A computational search of crystals that contain hafnium for a specified bulk modulus

Which of 14 crystals that contain hafnium has a bulk modulus of 72.65 GPa, within 7.00 GPa? We calculate the bulk modulus one candidate at a time with PET-OMat-S in UPET 0.3.1. Below, each candidate is given with its formation energy from prior calculations.

```json
[
  {"candidate": "Hf3CN", "structure": "R-3", "formation energy (eV/atom)": -1.11},
  {"candidate": "HfSi5N8", "structure": "I-4", "formation energy (eV/atom)": -1.05},
  {"candidate": "Hf3N4", "structure": "Fd-3m", "formation energy (eV/atom)": -1.72},
  {"candidate": "HfTiV2Mo8", "structure": "Pmm2", "formation energy (eV/atom)": 0.14},
  {"candidate": "HfSiGe", "structure": "C2/c", "formation energy (eV/atom)": -0.45},
  {"candidate": "MgHfTlAg", "structure": "F-43m", "formation energy (eV/atom)": 0.05},
  {"candidate": "HfPdSi2", "structure": "Pmc2_1", "formation energy (eV/atom)": -0.48},
  {"candidate": "HfCoRuSi2", "structure": "Cmme", "formation energy (eV/atom)": -0.72},
  {"candidate": "Y2ZrHf2Ti3", "structure": "Fmm2", "formation energy (eV/atom)": 0.16},
  {"candidate": "ZrHf2C2N", "structure": "C2/m", "formation energy (eV/atom)": -1.32},
  {"candidate": "CaHfCu10", "structure": "P6/mmm", "formation energy (eV/atom)": -0.06},
  {"candidate": "HfTi2CN2", "structure": "P3m1", "formation energy (eV/atom)": -1.50},
  {"candidate": "HfTiPd6", "structure": "P4/mmm", "formation energy (eV/atom)": -0.76},
  {"candidate": "Hf2Ti2NbN5", "structure": "R3m", "formation energy (eV/atom)": -1.61}
]
```

For crystals that contain hafnium, a lower bulk modulus has mostly been found together with a higher formation energy, and the selection relies on this.

The search begins with Hf3N4. Its calculated bulk modulus is 209.63 GPa. Too high: the next candidate needs a higher formation energy. HfSiGe, at -0.45 eV/atom, yields 124.39 GPa. The value is too high. Next comes HfTiV2Mo8, with a higher formation energy of 0.14 eV/atom, giving 189.60 GPa. Contrary to the expected trend, HfTiV2Mo8 moves the result away from the target. The formation energy is clearly not the whole story. Since the value lies above the target, we choose Y2ZrHf2Ti3, a crystal with a higher formation energy (0.16 eV/atom). It returns 68.57 GPa. The search concludes with this crystal, which matches the target.